Matching a desired volume per atom within a set of crystals that contain mercury

Among 10 crystals that contain mercury, one with a volume per atom of 29.1 Å³ (tolerance 0.5 Å³) is sought. Candidates are calculated one after the other with PBE+D3 in CP2K 2026.2.

Each candidate's mean atomic mass, which is known beforehand, is given below.

| candidate | structure | mean atomic mass (u) |
|---|---|---|
| HgTe | P6_3mc | 164.1 |
| HgPbTe2 | R3m | 165.7 |
| Hg3SeS2 | C2 | 124.1 |
| HgPbS2 | R3m | 118.0 |
| HgPbSe2 | R3m | 141.4 |
| Hg4Te2SeS | Pmm2 | 146.1 |
| Zn5Hg2TeS6 | R3m | 74.9 |
| ZnHgTeSe | R3m | 118.1 |
| Zn3HgTe4 | P3m1 | 113.4 |
| HgCdTe2 | P-4m2 | 142.1 |

In earlier results for crystals that contain mercury, crystals with a higher mean atomic mass were mostly found to have a larger volume per atom. This is taken into account when selecting the next candidate.

The search begins with HgTe. Its calculated volume per atom is 35.8 Å³. Since the value is too high, the next candidate is HgPbSe2, with a lower mean atomic mass of 141.4 u. Its result is 32.3 Å³. A straight line through the last two results places the target at a mean atomic mass of about 120.6 u. The closest remaining candidate is ZnHgTeSe (118.1 u), which gives 29.0 Å³. After three runs, ZnHgTeSe gives 29.0 Å³ and satisfies the target of 29.1 Å³.